## Finding the biaxial strain in the (11-20) plane at which Mg4Ta2O9 (P-3c1) reaches a given volume per atom

At which biaxial strain in the (11-20) plane does Mg4Ta2O9 (P-3c1) have a volume per atom of 10.981 Å³, within 0.030 Å³? The calculations below, done with PBEsol in Quantum ESPRESSO 7.5, answer this. The available settings for runs are -1.5, 0, +1.5 and +3 %, and no others.

The first setting is 0 %. The result is 10.776 Å³.

The value so far is too low. Since stretching a crystal usually gives it more volume, the next run was +1.5 %, which gave 10.983 Å³.

The target is met at +1.5 %, with 10.983 Å³, after two runs in total.

By interpolation, the exact target of 10.981 Å³ lies at about +1.49 %.